Selecting among crystals of space group Cmc2_1 by band gap

This memo describes a search among 10 crystals of space group Cmc2_1 for a crystal whose band gap is 2.41 eV, within 0.20 eV. Each candidate is calculated in turn with LAK in VASP 6.6.1. The calculations were performed on crystal structures previously relaxed with r2SCAN. For each candidate, the mean atomic mass is already known and is given in the following table.

| candidate | mean atomic mass (u) |
|---|---|
| Mg3Hf2O7 | 45.16 |
| Mg3Ti2O7 | 23.39 |
| Al3As2N | 40.80 |
| Zn2CdO3 | 48.53 |
| Pd3PtGe4 | 100.61 |
| Mg3Zr2O7 | 30.61 |
| Li2GeO3 | 22.42 |
| MoP2 | 52.63 |
| Zn2CdSe3 | 80.01 |
| WAs2 | 111.23 |

Among crystals of space group Cmc2_1, a higher mean atomic mass has mostly gone together with a smaller band gap in earlier results, and the search uses this to choose the next candidate.

The search begins with MoP2. Its band gap is 0.00 eV. That is too low. A candidate with a lower mean atomic mass is needed, so Li2GeO3 (22.42 u) comes next and gives 4.66 eV. A linear estimate puts the target at a mean atomic mass of about 37.01 u. Of the remaining crystals, Al3As2N comes closest with 40.80 u, and its calculation gives 2.30 eV. This crystal meets the requirement, and the search ends here.